Goal: an elastic constant C13 of 134 GPa, within 6 GPa, among 10 crystals of three elements. Candidates are calculated singly with PET-OMat-S in UPET.

The mean nearest-neighbour distance of every candidate is already known from earlier calculations. The table lists these values.

```json
[
  {"candidate": "Al2GaN3", "structure": "I4/mmm", "mean nearest-neighbour distance (Å)": 2.04},
  {"candidate": "Ga3InN4", "structure": "P4/mmm", "mean nearest-neighbour distance (Å)": 2.10},
  {"candidate": "SrCu2S2", "structure": "I4/mmm", "mean nearest-neighbour distance (Å)": 2.55},
  {"candidate": "TiNb3N4", "structure": "P-6m2", "mean nearest-neighbour distance (Å)": 2.22},
  {"candidate": "YSc4N5", "structure": "R-3m", "mean nearest-neighbour distance (Å)": 2.29},
  {"candidate": "CdCuSe2", "structure": "R3m", "mean nearest-neighbour distance (Å)": 2.48},
  {"candidate": "GePb4C3", "structure": "P-4m2", "mean nearest-neighbour distance (Å)": 2.40},
  {"candidate": "ZnCdO2", "structure": "P4/mmm", "mean nearest-neighbour distance (Å)": 2.29},
  {"candidate": "HfMo2N3", "structure": "P-3m1", "mean nearest-neighbour distance (Å)": 2.21},
  {"candidate": "Mg2ZnAs2", "structure": "P-4m2", "mean nearest-neighbour distance (Å)": 2.61}
]
```

Earlier results hold a useful trend for crystals of three elements. Their elastic constants C13 mostly fall as their mean nearest-neighbour distances rise, so a larger mean nearest-neighbour distance points to a lower elastic constant C13, and this guides the choice.

The first candidate is Al2GaN3, with an elastic constant C13 of 183 GPa. Above the target: the next choice is TiNb3N4, with a larger mean nearest-neighbour distance of 2.22 Å, giving 136 GPa. The match is within the tolerance, so the search over crystals is complete.